Among 16 point defects in crystals that contain sulfur, a crystal with a change in volume per atom of 0.8 %, within 0.1 %, is sought. Calculations with PBE+D3(BJ) in the unnamed code are carried out for one candidate after another.

The following table lists the candidates together with their distance to the site's neighbours, taken from earlier calculations.

```
candidate,crystal structure,defect,mean distance to neighbours (Å)
TaMoS4,P-6m2,"Br-doped, cell of 24 atoms",2.66
HfS2,CdI2 type,"Zr-doped, cell of 27 atoms",2.56
WS2,P6_3/mmc,"I-doped, cell of 24 atoms",2.79
MoS2,P6_3/mmc,"W-doped, +0.75% biaxial strain in the (0001) plane, cell of 24 atoms",2.41
WMoS2O2,P-6m2,"In-doped, −1% biaxial strain in the (0001) plane, cell of 24 atoms",2.19
Ga4TeSe2S,P3m1,"Br-doped, cell of 32 atoms",2.69
GeSeS,P-3m1,4.17% In,2.69
Ga3InS4,P3m1,"Pb-doped, cell of 32 atoms",2.69
TaSnSe2S2,Pm,"Cl-doped, cell of 24 atoms",2.77
In4TeSe2S,P3m1,"P-doped, cell of 32 atoms",2.54
Nb2W2Se3S5,P3m1,"P-doped, cell of 36 atoms",2.44
Ga3InSe3S,P3m1,"I-doped, cell of 32 atoms",2.78
Nb2WMoS8,Pmm2,"Se-doped, cell of 24 atoms",2.56
TaPt3Se6S2,Pm,"P-doped, cell of 36 atoms",2.44
In4Se3S,P3m1,"I-doped, cell of 32 atoms",2.98
Hf2TeSe2S,P3m1,12.5% I,2.92
```

Earlier results for point defects in crystals that contain sulfur show that those with a larger distance to the site's neighbours mostly have a larger change in volume per atom. This was used to guide the choice of candidates.

First, P-doped Nb2W2Se3S5 is calculated, giving a change in volume per atom of -0.1 %. With the result too low, Se-doped Nb2WMoS8 is taken next, as its distance to the site's neighbours of 2.56 Å is larger. It gives 0.9 %. The target of 0.8 % is matched within the tolerance by this crystal, and the search was closed after two runs.